## Finding the thickness of a film with (010) faces that sets the ionisation energy of ZnBe2CdTe3Se (Cm)

This search determines the thickness of a film with (010) faces that brings the ionisation energy of ZnBe2CdTe3Se (Cm) to 5.548 eV (tolerance 0.005 eV). Each run is a PBEsol calculation in the unnamed plane-wave code. Runs are available only at 4.1, 6.2, 8.2 and 10.3 Å.

The search starts at 10.3 Å, where the value is 5.493 eV. A run at one limit of the range gave a value that is too low. The search can only move inward from there. Next comes 6.2 Å, with a result of 5.546 eV. The search is complete after two runs, since this value is within the tolerance.